Goal: an entropy at 298 K of 28.9 J/(K·mol of atoms) for ZnS (zinc blende), within 0.1 J/(K·mol of atoms), by adjusting the pressure. All runs use PBEsol in VASP. Only the following settings can be used for a run: 0, 2.5, 5, 7.5 and 10 GPa.

I start at 0 GPa, which gives 29.4 J/(K·mol of atoms). Because the first run, at the end of the range, gave a value that was too high, I could only move in one direction. I chose 5 GPa and obtained 28.5 J/(K·mol of atoms). A linear estimate from the last two runs puts the target near 2.8 GPa, so I run at 2.5 GPa, the closest setting available. It gives 28.9 J/(K·mol of atoms). With that, the target is met and no further runs are needed.